This section traces a search for the biaxial strain in the (001) plane at which the in-plane stress of NdMg (P4/mmm) equals -0.349 GPa, within 0.070 GPa, based on PET-OMat-S calculations performed in UPET 0.3.1. No settings other than -2, -1, +1 and +2 % were considered in the runs.

The first run, at +1 %, gives 0.344 GPa. The current value is too high, and the physics offers a clear guide here: more stretching needs more tensile stress. Following this, the search turns to -2 %, where the value is -0.734 GPa. A straight line through the last two runs reaches the target at about -0.9 %. The nearest available setting is -1 %, which gives -0.345 GPa. This meets the target of -0.349 GPa within the tolerance, which concludes the search after three runs.